## Finding the biaxial strain in the (001) plane that gives GaP (zinc blende) its wanted minimum direct gap

Calculations with HSE06@PBE in GPAW tell us at which biaxial strain in the (001) plane the minimum direct gap of GaP (zinc blende) equals 2.17 eV within 0.02 eV. A relaxation with PBE precedes these calculations and supplies the structures. The available runs use 0, +0.8, +1.6 and +2.4 %, and nothing lies in between.

At 0 %, the first calculation yields 2.45 eV.

The search starts at the end of the available range, but the value there is too high. As a result, every remaining candidate lies on one side, and +0.8 % comes next. It yields 2.31 eV.

A linear estimate from the last two runs puts the target near +1.60 %. We run the nearest available setting, +1.6 %, and obtain 2.16 eV.

With 2.16 eV at +1.6 %, the result lies close enough to 2.17 eV, and the search ends after three runs.